Which of 14 crystals of three elements has a volume per atom of 19.2 Å³, within 0.6 Å³? To answer this, we calculate the volume per atom of one candidate after another with MACE-MPA-0 in MACE 0.3.16.

The known values of the mean atomic mass for the candidates are given in the following table.

```
candidate  structure  mean atomic mass (u)
AgGaS2           R3m                  60.4
Cs2SnCl6       Fm-3m                  66.4
MoSiGe          Cmcm                  65.6
Ba6GaN5     P6_3/mcm                  80.3
Mg3Cd5O8          Pm                  47.7
Ce2CoO4       I4/mmm                  57.6
CoAg2Sn         Pmm2                  98.3
SiSn3O8         Cmmm                  42.7
Hf2CO6          C222                  51.7
Re2MoO9         Cmmm                  51.0
V3Al2N        P4_132                  36.8
TiNbO4        P4/mmm                  34.1
Fe2Co3Pt3        R3m                 109.2
GeSn3Se4        Imma                  93.1
```

For crystals of three elements, earlier results indicate that the volume per atom is mostly larger where the mean atomic mass is higher. The choice of candidate is guided accordingly.

The first calculation, for Cs2SnCl6, yields a volume per atom of 34.6 Å³. This is too high, so a crystal with a lower mean atomic mass is taken next: TiNbO4, with a mean atomic mass of 34.1 u. It gives 10.2 Å³. A linear estimate from the last two results places the target near a mean atomic mass of 46.0 u. The closest remaining candidate is Mg3Cd5O8, with 47.7 u. It yields 15.0 Å³. Assuming a straight-line relation between the last two results, we arrive at a mean atomic mass of about 59.6 u. Taking AgGaS2, at 60.4 u the nearest remaining, we find 19.6 Å³. This meets the requirement, and the search is complete after four runs.